The question is at which biaxial strain in the (10-10) plane the volume per atom of ZnGeN2 (R-3m) reaches 9.54 Å³, within 0.01 Å³. Calculations with PET-OMAD-S in UPET answer it. Runs are available only at 0, +0.5, +1 and +1.5 %.

Starting at 0 %, the calculation gives 9.47 Å³. The last result was too low. The next setting was chosen on the side indicated by a known effect. That effect is that stretching a crystal usually gives it more volume. With +0.5 %, the value is 9.54 Å³. The target of 9.54 Å³ is reached within the tolerance. The search ends here after two runs.